# The strain along [001] under uniaxial stress at which FeNi7 (Cmmm) reaches a given transverse strain

Search for the strain along [001] under uniaxial stress that brings the transverse strain of FeNi7 (Cmmm) to -0.7 %, within 0.1 %. The values are calculated with EAM in LAMMPS. Runs can be made only at -2.4, -1.2, +1.2 and +2.4 %. Settings in between cannot be run.

The first run is at +1.2 %. It gives -0.4 %.
Because a crystal that is stretched in one direction usually shrinks across it and the current value is too high, the next setting to try is +2.4 %. This yields -0.7 %.
The result is close enough to the target -0.7 %. No further run is needed.